This section looks for the biaxial strain in the (010) plane that gives WMo3S8 (Pmm2) a mean nearest-neighbour distance of 2.4168 Å, allowing a tolerance of 0.0010 Å. The calculations were carried out with rev-vdW-DF2 in Quantum ESPRESSO. It should be said that runs could only be carried out at 0, +1, +2 and +3 %, and no intermediate settings were considered.

The first run, at 0 %, gives 2.4106 Å.

It is known that stretching a crystal usually moves its atoms apart. As the result up to this point was too low, this pointed towards +2 %, which gave 2.4245 Å.

A linear estimate from the last two runs puts the target at roughly +0.9 %, so the next run was at +1 %, the closest setting available. It gives 2.4174 Å.

This is close enough to 2.4168 Å to meet the tolerance, and so the search ended.